Which of 15 crystals of space group R3m has a net spin moment per atom of 0.61 μB, within 0.04 μB? The net spin moment per atom is calculated with PBE in the unnamed plane-wave code, one candidate at a time. Previous calculations provide the density of states near the Fermi level for each candidate, shown in the table.

| candidate | DOS within 0.2 eV of the Fermi level (states/eV per atom) |
|---|---|
| CrCd2NiPt2 | 1.01 |
| Ni2Pd2Pt3 | 1.61 |
| Co2Ni3Cu2 | 1.03 |
| CrCd2FePt2 | 0.79 |
| Co3Ni2Pt3 | 1.21 |
| Fe2Co3Pt3 | 1.04 |
| MnGaInO4 | 0.10 |
| Co3Cu2Pt3 | 0.77 |
| Co4Ni2Rh | 1.25 |
| Fe3GeSn | 0.54 |
| AlInCuO4 | 0.40 |
| ZnNiIN | 0.41 |
| GaInFeO4 | 0.43 |
| Mg2ZnCuO4 | 0.40 |
| GaInCuO4 | 0.29 |

The density of states near the Fermi level serves as a guide here, since earlier results for crystals of space group R3m show that a higher density of states near the Fermi level mostly comes with a larger net spin moment per atom. The first candidate is ZnNiIN, with a net spin moment per atom of 0.43 μB. The value falls short of the target, so the next candidate has a higher density of states near the Fermi level. Fe3GeSn, at 0.54 states/eV per atom, gives 1.19 μB. The linear estimate is a density of states near the Fermi level of about 0.44 states/eV per atom. Of the remaining candidates, GaInFeO4 comes closest with 0.43 states/eV per atom, and it gives 0.59 μB. That is the crystal sought. Search complete after three runs.